Which strain along [110] under uniaxial stress sets the volume per atom of Cu2Au (I4/mmm) to a given value

Question: at what strain along [110] under uniaxial stress does the volume per atom of Cu2Au (I4/mmm) reach 13.252 Å³, within 0.004 Å³? I answered this with PBEsol calculations in VASP. There are no runs outside -1, -0.5, 0, +0.5 and +1 %, so intermediate settings cannot be checked.

I began at 0 % and got 13.274 Å³.

The last value is too high, and stretching a crystal usually gives it more volume. The next setting is therefore -0.5 %, with a result of 13.253 Å³. That is within the tolerance of the target, so the search stops here after two runs.